The density of EuTe (rock salt) depends on the biaxial strain in the (001) plane. Target: 6.91 g/cm³, tolerance 0.02 g/cm³. Each run is an r2SCAN calculation in VASP. Runs are possible at -3, -2, -1 and 0 % only.

First run, at 0 %: 6.64 g/cm³. It is known that stretching a crystal usually lowers its density. The value is too low, so −1 % is the next setting. It gives 6.77 g/cm³. By a straight line through the last two results, the target lies at about −2.1 %. Closest setting: −2 %. It gives 6.90 g/cm³. This is within the tolerance. The search ends after three runs.